# Setting the band gap of InSbTe2Se (single layer) by means of biaxial strain in its plane

At which biaxial strain in its plane does the band gap of InSbTe2Se (single layer) come to 0.918 eV, within 0.004 eV? The search answers this with LAK calculations in VASP 6.6.1. The crystal structures had been relaxed with PBE before these calculations. Calculations are available only at -0.5, 0, +0.5 and +1 %.

The starting point is 0 %. There the value is 0.862 eV. The target is higher than this. To learn which way to go, a second run is made at -0.5 %. It yields 0.833 eV. A straight line through the last two runs reaches the target at about +0.97 %. The nearest available setting is +1 %. It gives 0.917 eV. This value is close enough to the target. The search is complete.

The runs described above are listed below in the order in which they were made.

| strain (%) | band gap (eV) |
|---|---|
| 0 | 0.862 |
| -0.5 | 0.833 |
| 1 | 0.917 |